## Finding the pressure that gives HfTe2 (CdI2 type) a chosen Fermi velocity

Using LDA in Quantum ESPRESSO, we look for the pressure that brings the Fermi velocity of HfTe2 (CdI2 type) to 6.032 ×10⁵ m/s, within 0.060 ×10⁵ m/s. Only the settings 0, 2, 4, 6 and 8 GPa are available for runs.

A first calculation at 0 GPa yields 5.516 ×10⁵ m/s.

With the first run at the end of the available range and its result too low, the search can only move one way. Next is 4 GPa, which gives 6.376 ×10⁵ m/s.

A linear estimate from the last two runs gives about 2.4 GPa. The nearest setting we can use is 2 GPa, and it yields 6.014 ×10⁵ m/s.

This meets the target of 6.032 ×10⁵ m/s within the tolerance, so no further runs are needed.